For InAs (zinc blende), the question is which share of As replaced by P gives a bulk modulus of 63.14 GPa, within 0.60 GPa. Calculations with r2SCAN, run in the unnamed code, are used to answer it. The runs were limited to 0, 25, 50, 75 and 100 %, and any answer has to be chosen from among these settings.

The first run, at 100 %, gives 68.43 GPa.

The search began at one boundary of the settings, where the value proved too high. Moving to the only side left, it tries 50 % and finds 63.00 GPa.

This is within the tolerance, so the search ends here.

For reference, interpolating between the runs gives about 51.3 % as the setting for exactly 63.14 GPa.